There are 8 crystals of space group Cm to choose from. The aim is an effective electron mass of 0.13 mₑ, within 0.02 mₑ. Candidates are calculated one after the other with r2SCAN+rVV10 in VASP 6.6.1. Before these calculations, the structures were relaxed with another method. That method was r2SCAN+D3(BJ).

The table below gives the minimum direct gap for each candidate. These values come from earlier calculations.

```
candidate   minimum direct gap (eV)
In4Se3S                       0.896
WMo3S8                        1.638
SnSeS                         1.074
Bi4TeSe5                      0.525
Ga6Te2Se3S                    1.174
WMoSe2S2                      1.602
Mo3TeSeS4                     1.503
InB4As2N3                     1.114
```

Among crystals of space group Cm, a larger minimum direct gap mostly goes with a larger effective electron mass. Earlier results show this. We use it to choose the next candidate.

1. First, WMoSe2S2 is calculated. Its effective electron mass is 0.65 mₑ.
2. This is above the target. A smaller minimum direct gap should help. Bi4TeSe5 has a minimum direct gap of 0.525 eV, and its result is 0.14 mₑ.

This crystal meets the target within the tolerance. No further candidates are needed.